## Searching among crystals of space group C2 for a prescribed band gap

The task is to find one of 10 crystals of space group C2 whose band gap is 1.63 eV, within 0.20 eV. The band gap is obtained from calculations with PBE in VASP, made for a single candidate at a time. Earlier calculations provide the mean nearest-neighbour distance for every candidate, as collected below.

| candidate | mean nearest-neighbour distance (Å) |
|---|---|
| Al2Ga4AsP2N3 | 2.088 |
| NaVP2S7 | 2.161 |
| CdSi2SnO7 | 1.733 |
| ZnHg2Te3 | 2.712 |
| LuScSi2O7 | 1.735 |
| Ga4N3F3 | 1.969 |
| Cd6Te3Se2S | 2.761 |
| AlIn7As2P6 | 2.536 |
| Zr2HfTiSi4O16 | 1.739 |
| TiSi3O8 | 1.643 |

Earlier results for crystals of space group C2 show that those with a larger mean nearest-neighbour distance mostly have a smaller band gap. This guides the choice among the candidates.

The search starts with CdSi2SnO7, and the result is 2.61 eV. The value is above the target, and the next candidate is therefore Ga4N3F3, whose mean nearest-neighbour distance of 1.969 Å is larger. Its result is 1.07 eV. The value is below the target, and the next candidate is therefore Zr2HfTiSi4O16, whose mean nearest-neighbour distance of 1.739 Å is smaller. Its result is 2.40 eV. The search ends after three runs without a crystal that meets the requirement. Both the values obtained and the guiding rule indicate that a mean nearest-neighbour distance between 1.739 Å and 1.969 Å would be needed, yet no untried candidate has a mean nearest-neighbour distance in that range. Of the crystals examined, Ga4N3F3 came nearest, with 1.07 eV.